## Locating a crystal with a given minimum direct gap among crystals of three elements

Here the search runs over 9 crystals of three elements, seeking a minimum direct gap of 2.65 eV within 0.20 eV. We compute one candidate at a time, with LDA in PySCF 2.15.1. Note for reference: the atomic positions and cells were relaxed with PBE before these calculations were run.

We already have the mean atomic mass for all candidates. These values are listed here.

| candidate | structure | mean atomic mass (u) |
|---|---|---|
| Cs2SnCl6 | Fm-3m | 66.4 |
| RbClO3 | R3m | 33.8 |
| LaAlO3 | P6_3/mmc | 42.8 |
| BaTiO3 | cubic perovskite | 46.6 |
| Al2GaSb3 | P3m1 | 81.5 |
| LiGaO2 | P3m1 | 27.2 |
| Li8ZrO6 | R-3 | 16.2 |
| ZnCd3S4 | P-43m | 66.4 |
| PbTiO3 | Amm2 | 60.6 |

We choose with a rule drawn from earlier results for crystals of three elements: a higher mean atomic mass mostly means a smaller minimum direct gap.

1. For the first candidate, Cs2SnCl6, the calculation gives 2.38 eV.
2. Since this falls short, we choose a candidate with a lower mean atomic mass, namely PbTiO3 (60.6 u). Its result is 2.52 eV.

This is the crystal we were looking for, and the search ends here.